Among 12 crystals that contain lithium, one with a band gap of 2.4 eV, within 0.1 eV, was sought. Each candidate was calculated in turn with PBE in VASP. The volume per atom of each candidate was known from earlier calculations and is listed below.

```
candidate	volume per atom (Å³)
Li2AgSn (F-43m)	17.892
SrLiLaTi3O9 (P3m1)	12.100
Li2TiCu2S4 (Cm)	18.850
Li2Al3AgO6 (C2/m)	9.480
NaLi3F4 (Pm-3m)	9.797
Li4CuAgSb2 (R3m)	17.174
Li5As (R32)	16.172
NaLi6BiO6 (R-3m)	10.807
Li6CoCl8 (Fm-3m)	18.116
NaLiTaNbO6 (Cm)	15.811
Li5TaO5 (C2/m)	9.949
Ba2NaLiAs2 (P-62m)	29.579
```

In earlier results for crystals that contain lithium, those with a larger volume per atom mostly had a smaller band gap, and this trend guided the search.

1. Li4CuAgSb2 was taken as the first candidate. Its band gap was 0.4 eV.
2. The value fell short of the target, so the search moved to a smaller volume per atom, taking NaLi6BiO6 (10.807 Å³). It gave 1.4 eV.
3. Being too low, this pointed to a crystal with a smaller volume per atom. The choice was Li2Al3AgO6, with 9.480 Å³, and it gave 2.4 eV.

The value was within the tolerance, so this crystal was taken as the result of the search.